**Looking through crystals that contain palladium for a wanted net spin moment per atom**

Using PBE in VASP, calculate the net spin moment per atom of 10 crystals that contain palladium one by one until one comes to 1.789 μB within 0.060 μB.

Previously calculated density of states near the Fermi level per candidate:

| candidate | structure | DOS within 0.2 eV of the Fermi level (states/eV per atom) |
|---|---|---|
| MnFeCoPd | Amm2 | 0.8 |
| MnCoNiPd | Pmmm | 1.1 |
| Fe2PdPt | P4mm | 0.8 |
| FePd3 | C2/m | 1.0 |
| Ni3Pd | C2/m | 1.7 |
| MnFe2Pd3 | P2/m | 0.6 |
| Mn4PdPt | R-3m | 0.9 |
| Fe4Pd3 | R-3m | 1.0 |
| CoAgPdPt | Pmmm | 1.2 |
| FeCoPd2 | Cmmm | 0.9 |

Past results for crystals that contain palladium: where the density of states near the Fermi level is higher, the net spin moment per atom is mostly smaller. Choosing candidates on that basis.

Started with CoAgPdPt. Its net spin moment per atom comes out at 0.669 μB.

Going to a lower density of states near the Fermi level because the value is too low: Fe2PdPt, density of states near the Fermi level 0.8 states/eV per atom, result 1.560 μB.

Linear estimate from the last two results: target near a density of states near the Fermi level of 0.7 states/eV per atom. Closest remaining candidate is MnFe2Pd3 (0.6 states/eV per atom). Result: 1.792 μB.

Match found: this is the crystal that was looked for. Search closed.